Screening of crystals that contain chlorine for a target maximum zone-centre phonon frequency without LO shift

Sought: which of 11 crystals that contain chlorine has a maximum zone-centre phonon frequency without LO shift of 305 cm⁻¹, within 7 cm⁻¹. The maximum zone-centre phonon frequency without LO shift is calculated with PBEsol in Quantum ESPRESSO, one candidate at a time.

Earlier calculations give the following values of volume per atom for the candidates.

\begin{tabular}{lrr}
\hline
candidate & structure & volume per atom (Å³) \\
\hline
Cs2LiYCl6 & Fm-3m & 27.731 \\
BaCl2 & Pnma & 28.441 \\
Na2TiCl6 & Fm-3m & 23.837 \\
CsCdCl3 & cubic perovskite & 28.259 \\
CsCl & zinc blende & 55.968 \\
Cs2SnCl6 & Fm-3m & 30.745 \\
BaCl2 & P-62m & 28.188 \\
Cs2InAgCl6 & Fm-3m & 27.926 \\
AgCl & zinc blende & 25.516 \\
CdSnPbCl6 & P312 & 27.810 \\
GaCl3 & R-3c & 20.832 \\
\hline
\end{tabular}

Among crystals that contain chlorine, a larger volume per atom has mostly gone with a lower maximum zone-centre phonon frequency without LO shift in earlier results. The choice is guided by this.

1. The first candidate is Cs2SnCl6, with a maximum zone-centre phonon frequency without LO shift of 294 cm⁻¹.
2. Too low. Next comes BaCl2 (Pnma), whose volume per atom is smaller (28.441 Å³). Result: 205 cm⁻¹.
3. Contrary to the rule of thumb, the value for BaCl2 (Pnma) lies further from the target. Evidently more than the volume per atom matters. The search proceeds. To bring the result up, GaCl3 is calculated next, with a smaller volume per atom of 20.832 Å³. It gives 310 cm⁻¹.

This crystal is the one sought, and the search ends.